Using the biaxial strain in the (001) plane to bring the density of Al3CoNi2 (P4/mmm) to a wanted value

Using the chgnet package and CHGNet 0.3.0, we search for the biaxial strain in the (001) plane at which Al3CoNi2 (P4/mmm) reaches a density of 5.93 g/cm³ within 0.01 g/cm³. Calculations are available only at the following settings: -1, 0, +1 and +2 %.

Starting at 0 %, the calculation yields 5.99 g/cm³. The value so far is too high. Because stretching a crystal usually lowers its density, the next setting should lie on the side this indicates, so we try +2 %. It gives 5.93 g/cm³. Since this result is within the tolerance of the target, no further run is needed.